For W2SeS3 (P3m1), the question is which biaxial strain in the (0001) plane gives a volume per atom of 18.287 Å³, to within 0.030 Å³. It is answered with PBE+D3(BJ) calculations in the unnamed plane-wave code. The available settings are limited to -1, -0.5, 0, +0.5 and +1 %.

The first run, at 0 %, gives 17.996 Å³. Because stretching a crystal usually gives it more volume, a value that is too low points towards +0.5 %. That setting yields 18.146 Å³. A straight line through the last two runs reaches the target at about +0.97 %. The nearest available setting is +1 %, which gives 18.297 Å³. That meets the target of 18.287 Å³ within the tolerance, and the search stops after three runs.